Using r2SCAN in the unnamed plane-wave code, we calculate the effective hole mass of 11 crystals of four elements one by one until a value of 0.413 mₑ, within 0.040 mₑ, turns up.

For each candidate, the band gap from earlier calculations is listed here.

| candidate | structure | band gap (eV) |
|---|---|---|
| ScZrTaO6 | P4_2nm | 3.8 |
| SrCdSn2P4 | I-4 | 0.6 |
| Y3ZnTlP4 | P-43m | 1.2 |
| Li2In2SeS3 | C2 | 2.5 |
| LuYSc2O6 | Imm2 | 4.0 |
| YScInN3 | Amm2 | 1.4 |
| Cd5HgSe3S3 | P3m1 | 0.6 |
| La2ScAlO6 | P4/mmm | 3.4 |
| Zn5CdSe2S4 | P3m1 | 1.9 |
| Sc2AlIn2N5 | R3m | 2.2 |
| YScAlN3 | C2/c | 1.0 |

Earlier results for crystals of four elements show that those with a larger band gap mostly have a larger effective hole mass. We use this to guide the choice. Candidate one: Sc2AlIn2N5. Result: 0.575 mₑ. The last value is too high. A smaller band gap points to Zn5CdSe2S4, at 1.9 eV, which gives 0.410 mₑ. The search is complete: Zn5CdSe2S4 gives 0.410 mₑ, found in two runs.